The task is to find the biaxial strain in the (001) plane for which the minimum direct gap of KLaSn2O6 (I-42m) equals 1.42 eV, allowing 0.03 eV. Runs are done with PBEsol in VASP 6.6.1. The available settings are -2, -1, 0, +1 and +2 %. No runs are possible between or beyond them.

Starting at 0 % gives 1.69 eV. That is above the target. With only one point the direction is unclear, so a second run at -1 %, giving 1.83 eV. The last two runs, joined by a straight line, meet the target at roughly +1.9 %. Using +2 %, the nearest available, gives 1.42 eV. Inside the tolerance, so search finished. Total: three runs.

For reference, the full list of runs, in the sequence they were done:

```
strain (%)  minimum direct gap (eV)
0                              1.69
-1                             1.83
2                              1.42
```